Which of 10 crystals that contain selenium has a density of 5.3 g/cm³, within 0.2 g/cm³? Candidates are run in turn with LDA in SIESTA.

The known mean atomic mass of each candidate is listed below.

```
candidate          mean atomic mass (u)
SnSeS (P-3m1)                      76.6
ZrHf3Se3S5 (Pm)                    85.3
TaNbSe8 (P422)                     90.6
KYSe2 (R-3m)                       71.5
ZnAl2Se4 (I-4)                     62.2
GeSe2 (CdI2 type)                  76.9
Al2TeSe (P-6m2)                    65.1
Ta2W2TeSe7 (Cm)                   117.5
ReWSe2S2 (Pm)                      98.7
CaSe2 (I4/mmm)                     66.0
```

In earlier results for crystals that contain selenium, mean atomic masses and densities mostly moved in the same direction: a higher mean atomic mass, a higher density. This trend guides the selection here.

The search begins with Ta2W2TeSe7, for which the result is 9.5 g/cm³.

This is too high, so a crystal with a lower mean atomic mass is next: SnSeS, with 76.6 u. It gives 5.7 g/cm³.

By a linear estimate the target corresponds to a mean atomic mass of about 72.3 u. The nearest remaining candidate, KYSe2 (71.5 u), gives 4.4 g/cm³.

Search stopped. Judging by the results and the rule that guided the search, the mean atomic mass of the wanted crystal should lie between 71.5 u and 76.6 u. None of the candidates left untried has a mean atomic mass in that range. The closest result came from SnSeS, at 5.7 g/cm³. In total, three runs were made.